Sought: the pressure at which GaAl3N4 (Pm-3m) has a maximum zone-centre phonon frequency without LO shift of 673.54 cm⁻¹, within 3.00 cm⁻¹. Calculations with PET-OMat-S in UPET 0.3.1. Runs are possible only at 0, 4, 8 and 16 GPa.

At 0 GPa the value is 658.14 cm⁻¹. The first run used the extreme setting, and its value was too low, so only settings on one side remain. Next is 4 GPa, giving 671.87 cm⁻¹. The search is complete after two runs, as this result lies within tolerance.